We look for the pressure that brings the volume per atom of ScHO2 (Cmc2_1) to 10.090 Å³, allowing a deviation of 0.030 Å³. Each run uses rev-vdW-DF2 in Quantum ESPRESSO. Calculations can only be carried out at the following settings: 0, 2, 4 and 6 GPa.

Starting at 0 GPa, we obtain 10.550 Å³. It is known that pressure lowers the volume per atom. Since the value so far is too high, this points the search toward 4 GPa, and that setting gives 10.071 Å³. This meets the target of 10.090 Å³ within the tolerance, and the search ends. The exact value of 10.090 Å³ would lie at about 3.84 GPa, by interpolation between the runs.